Which of 9 crystals of space group I4/mmm reaches a maximum zone-centre phonon frequency without LO shift of 622 cm⁻¹, within 20 cm⁻¹? To answer this, I computed the maximum zone-centre phonon frequency without LO shift of one candidate at a time with PET-OMAD-S in UPET.

From earlier calculations, I compiled the volume per atom of all candidates, as listed below.

| candidate | volume per atom (Å³) |
|---|---|
| LuAg2 | 19.72 |
| Li3ICl2 | 19.94 |
| Au2Sn | 19.31 |
| SrZn2Ag2 | 20.82 |
| Zr2Hf5C7 | 12.39 |
| TiIr3 | 14.11 |
| BaLi2Ga2 | 23.24 |
| Ta3W2C5 | 10.68 |
| Sr2ZrO4 | 15.20 |

The choice of candidates was guided by earlier results for crystals of space group I4/mmm, in which a larger volume per atom was mostly accompanied by a lower maximum zone-centre phonon frequency without LO shift. The first candidate was Au2Sn, for which I obtained a maximum zone-centre phonon frequency without LO shift of 129 cm⁻¹. Since the result is below the target, the next candidate was Ta3W2C5, with a smaller volume per atom of 10.68 Å³. This gave 705 cm⁻¹. A straight line through the last two results puts the target at a volume per atom of about 11.92 Å³. Of the remaining candidates, Zr2Hf5C7 comes closest, at 12.39 Å³, and it gave 614 cm⁻¹. This agrees with 622 cm⁻¹ within the tolerance, so no further candidates needed to be examined.